Finding the biaxial strain in the (001) plane at which BaSnO3 (cubic perovskite) reaches a target mean nearest-neighbour distance

Here is how I found the biaxial strain in the (001) plane at which BaSnO3 (cubic perovskite) has a mean nearest-neighbour distance of 2.2713 Å, to within 0.0006 Å. All runs were done with SevenNet-0 in SevenNet 0.13.0. I should add that I can only run the calculations at -0.5, 0, +0.5 and +1 % and at nothing in between.

At 0 %, the first calculation came out at 2.2672 Å. The value so far was too low, and since stretching a crystal usually moves its atoms apart, the next setting had to lie on the side that corrects this. I chose +0.5 %, which gave 2.2691 Å. On a straight line through the previous two points the target falls at about +1.08 %. Taking the nearest setting, +1 %, gave 2.2711 Å. Since this lies within the tolerance, the search was complete after three runs.